At which strain along [001] under uniaxial stress does the maximum zone-centre phonon frequency without LO shift of ScTaO4 (Pnc2) come to 822.7 cm⁻¹, within 0.4 cm⁻¹? Calculations with MACE-MPA-0 in MACE answer this. The settings that can be run are -1.6, -0.8, 0, +0.8 and +1.6 %, and nothing in between.

The first run, at 0 %, gives 824.9 cm⁻¹. At this point the result is too high, but one run cannot show the direction. A second run at −1.6 % yields 829.1 cm⁻¹. The last two runs, joined by a straight line, point to about +0.84 %. At +0.8 %, the nearest setting available, the result is 822.9 cm⁻¹. Since this is within the tolerance, no further runs are needed. In total the search took three runs.